**Locating the pressure at which Al3CoNiCu (Cmcm) attains a required density**

This section describes a search for the pressure at which the calculated density of Al3CoNiCu (Cmcm) equals 6.262 g/cm³ within 0.020 g/cm³. All runs used r2SCAN as implemented in the unnamed plane-wave code. Runs are available at 0, 3, 6 and 9 GPa and at no other settings.

A calculation at 0 GPa gives a value of 5.959 g/cm³. The current value is too low. As pressure raises the density, the appropriate next setting is 6 GPa, and this yields 6.171 g/cm³.

From the last two runs, a linear estimate puts the target at approximately 8.6 GPa. At 9 GPa, the closest available setting, the value is 6.269 g/cm³. This lies within the tolerance, and the search ends here.